Finding the pressure that gives Mg3Sb2 (P-3m1) a wanted lattice parameter c

Here we search for the pressure that gives Mg3Sb2 (P-3m1) a lattice parameter c of 7.055 Å, within 0.007 Å, using LDA in GPAW. Only the settings 0, 1, 2 and 3 GPa are available for runs.

The first run, at 0 GPa, gives 7.110 Å. The value is too high. Since pressure usually shortens the lattice parameters, the next setting to try is 2 GPa, which gives 7.009 Å. A linear estimate from the last two runs points to about 1.1 GPa, so we run at 1 GPa, the closest setting, and get 7.057 Å. That is close enough to the target of 7.055 Å, and we are done after three runs.